This memo records a search among 10 crystals that contain potassium for a formation energy of −0.968 eV/atom within 0.040 eV/atom, calculating one candidate at a time with PET-OMAD-S+D3(BJ) in UPET 0.3.1. Volume per atom for each candidate, from earlier calculations:

```
candidate          volume per atom (Å³)
K4I2BrCl (Cm)                      35.1
K2BaS2 (P-3m1)                     30.2
KAuCl4 (I4/mcm)                    26.5
KMgScN2 (P-4m2)                    18.1
K2ICl (C2/m)                       34.0
K2LuAgI6 (Fm-3m)                   38.4
KYCd2Cl8 (Cm)                      25.8
K4I2BrCl (P2_1/m)                  35.1
K2IBr (C2/m)                       36.2
K2Al2Se3S (P3m1)                   25.7
```

Within crystals that contain potassium, earlier results link a larger volume per atom to a lower formation energy in most cases. The selection relies on this.

The first candidate is K4I2BrCl (Cm), with a formation energy of −1.891 eV/atom. The result is below the target, so the next candidate has a smaller volume per atom: KMgScN2, at 18.1 Å³. It gives −0.950 eV/atom. This crystal satisfies the requirement, so no further candidates are checked. Total: two runs.